Runs with PBE+D3(BJ) in VASP are used to find the biaxial strain in the (001) plane at which ZnSe (P4/nmm) reaches a strain normal to the plane of 3.723 %. A deviation of up to 0.500 % is accepted. Calculations are available only at -3, -1.5, +1.5 and +3 %.

At -1.5 %, the first run gives 2.297 %. A result that is too low calls for a change of setting. The change is chosen because a crystal that is stretched in a plane usually gets thinner across it. -3 % is taken next. It yields 4.691 %. Between -3 % and -1.5 % there is no further setting. Their results enclose the target of 3.723 %. Neither lies within the tolerance. -3 % is closest, with 4.691 %. The target would be reached at about -2.4 % on a straight line.